The aim is to find the biaxial strain in the (010) plane at which ZrO2 (Pca2_1) has a strain normal to the plane of -1.0 % to within 0.2 %, using r2SCAN in VASP. Calculations can only be run at the following settings: -3, -1.5, +1.5 and +3 %.

The first run, at +3 %, gives -1.8 %. So far the result is too low, and a crystal that is stretched in a plane usually gets thinner across it. That points to -1.5 %, which gives 1.0 %. From the last two runs, a linear estimate gives roughly +1.7 %. The run at +1.5 %, the closest available, yields -1.0 %. Close enough to -1.0 %, so the search is complete.

The table below summarises each run in turn, in the order carried out.

```
strain (%)  normal strain (%)
3                        -1.8
-1.5                      1.0
1.5                      -1.0
```